Volume per atom of NaLiS2 (P3m1) as a function of biaxial strain in the (0001) plane

We determine, with PET-OMat-S calculations in UPET 0.3.1, the biaxial strain in the (0001) plane that brings the volume per atom of NaLiS2 (P3m1) to 20.236 Å³ within 0.030 Å³. The available settings are limited to 0, +0.5, +1 and +1.5 %.

The search begins at 0 %, with a result of 19.712 Å³. The value so far is too low. Since stretching a crystal usually gives it more volume, the next setting is +0.5 %, which gives 19.882 Å³. A linear estimate from the last two runs places the target near +1.54 %. The closest setting that can be run is +1.5 %, and it gives 20.219 Å³. With this result inside the tolerance, the search is complete after three runs.